Using GPAW with HSE06@PBE, runs for InSe (C2/m) at different values of number of layers are made until the minimum direct gap comes within 0.04 eV of 2.02 eV. Structures were relaxed beforehand with PBE+D3(BJ). Of all possible settings, only 1, 2, 3 and 4 layers can be used in a run.

At 2 layers, the first calculation returns 2.26 eV. That is too high, and one run does not show which way to move, so a second run goes at 4 layers. It gives 1.86 eV. Since the results at 2 layers and 4 layers bracket the target, 3 layers is tried next and gives 2.01 eV. Close enough to 2.02 eV. Done after three runs.